The goal is an onset of strong absorption of 1.978 eV for Mg4ZnHgAs4 (P3m1), within 0.004 eV. We look for the strain along [0001] under uniaxial stress that gives it. The runs use HSE06 in VASP 6.6.1. There are runs at -4.5, -3, -1.5 and 0 %. Those are the only settings we can use.

The first run is at 0 %. It gives 2.031 eV. With the extreme setting yielding an excessive value in the first run, the remaining candidates all lie on a single side. The subsequent calculation at -1.5 % returns 2.019 eV.

Right direction, too small a step. We push on to -4.5 %. The result is 1.942 eV. Draw a straight line through the last two runs. It hits the target at about -3.1 %. The nearest setting we can use is -3 %, and it gives 1.980 eV. This meets the target 1.978 eV within the tolerance. No more runs are needed.

This table puts every run from the text in one place. It keeps the order in which they ran.

```
strain (%)  onset of absorption above 10 per μm (eV)
0                                              2.031
-1.5                                           2.019
-4.5                                           1.942
-3                                             1.980
```